Selection of crystals that contain scandium with a given volume per atom

Which of 13 crystals that contain scandium has a volume per atom of 11.085 Å³, within 0.600 Å³? The volume per atom is calculated with PBEsol in VASP, one candidate at a time. Each candidate's mean atomic mass is known beforehand and is given here.

| candidate | structure | mean atomic mass (u) |
|---|---|---|
| Sc2CoSiN4 | P-6m2 | 29.1 |
| LaScMn2O6 | P-3m1 | 39.0 |
| ScTlCu2O4 | P-3m1 | 55.1 |
| ScZr3Hf4Si4Ge4 | Cm | 89.7 |
| ScTaC2 | Pmmn | 62.5 |
| ScGaIn2O6 | R3 | 44.0 |
| Sc3AgAs2Se2 | P-4m2 | 68.8 |
| Y2Sc2AlInSb6 | P2/m | 95.0 |
| ScGaPd2 | Heusler | 81.9 |
| YScGaN3 | Cmmm | 40.9 |
| ScHO2 | Pnma | 19.5 |
| ScTaFe2 | Heusler | 84.4 |
| ScTi6Nb | P-6m2 | 53.1 |

For crystals that contain scandium, earlier results indicate that the volume per atom is mostly larger where the mean atomic mass is higher. The choice of candidates follows this.

We start with ScTaFe2, which gives 13.875 Å³. The value is too high, so we turn to ScGaPd2, whose mean atomic mass is lower at 81.9 u. Its result is 15.608 Å³. ScGaPd2 does not follow the expected trend: its result moved away from the target. Other factors besides the mean atomic mass matter, and further candidates are calculated. Being above the target, this calls for a lower mean atomic mass. ScTaC2, at 62.5 u, gives 11.454 Å³. ScTaC2 meets the target with 11.454 Å³, after three runs.